## Finding the strain along [0001] under uniaxial stress that gives Si5Ge (P-3m1) a chosen mean nearest-neighbour distance

For Si5Ge (P-3m1), a mean nearest-neighbour distance of 2.364 Å is targeted, with a tolerance of 0.002 Å. The strain along [0001] under uniaxial stress is varied, and each setting is calculated with PBEsol in GPAW. The search is restricted to -2, -1, 0, +1 and +2 %, since runs are possible at these settings alone.

A first calculation is made at -1 %. It yields 2.354 Å. The last result was too low. The correction follows from the fact that stretching a crystal usually moves its atoms apart. The next run was made at 0 %. This gave 2.365 Å. This result lies within the tolerance, so the search ends here.